# Solution sheet: work function of films that contain tin

Which of 12 films that contain tin has a work function of 4.540 eV, within 0.020 eV? The work function is calculated for one candidate at a time, with PBEsol in Quantum ESPRESSO 7.5. The table below gives the mean nearest-neighbour distance for each candidate. The values come from earlier calculations.

| candidate | crystal structure | film | mean nearest-neighbour distance (Å) |
|---|---|---|---|
| CuAuSn2(001) | Pnnm | 8.6 Å | 2.66 |
| CuAgAuSn(11-20) | P3m1 | 8.4 Å | 2.57 |
| MnAl2ReSn2(001) | P-4m2 | 6.1 Å | 2.66 |
| MnNi2Sn(110) | Heusler | 6.3 Å | 2.51 |
| CdNiSn2(10-10) | P-3m1 | 14.6 Å | 2.61 |
| Cu2SnS3(010) | Cc | 11.4 Å | 2.28 |
| RhSn(001) | P2_13 | 7.7 Å | 2.63 |
| Li2Sn5(100) | P4/mbm | 5.1 Å | 2.90 |
| Cu2PdSn(010) | P2_1/m | 8.8 Å | 2.61 |
| ZrPdSn(110) | half-Heusler | 11.2 Å | 2.68 |
| Sn5Se4S(11-20) | R-3m | 6.3 Å | 2.73 |
| CuPtSn2(11-20) | P-3m1 | 4.1 Å | 2.63 |

Earlier results for films that contain tin help here. In these, the work function is mostly smaller when the mean nearest-neighbour distance is larger.

1. First candidate: CuPtSn2(11-20). Result: 4.286 eV.
2. The result is below the target. We pick a crystal with a smaller mean nearest-neighbour distance. This is MnNi2Sn(110), at 2.51 Å. It gives 4.578 eV.
3. From the last two results, a straight line points to a mean nearest-neighbour distance near 2.53 Å. CuAgAuSn(11-20) is nearest among the rest, at 2.57 Å. It gives 4.535 eV.

This crystal matches the target. The search ends.